The pressure at which BaZrAl2O6 (P2_1/m) reaches the wanted lattice parameter b

Our aim was to tune the pressure until the lattice parameter b of BaZrAl2O6 (P2_1/m) came within 0.02 Å of 9.47 Å. All runs were done in VASP with PBEsol. Only the settings 0, 1.5, 3 and 6 GPa were possible for the runs.

The run at 0 GPa comes out at 9.69 Å.

Since pressure usually shortens the lattice parameters and our value was too high, it made sense to try 3 GPa next. That run gave 9.48 Å. That lies within the tolerance of the target, so no more runs are needed.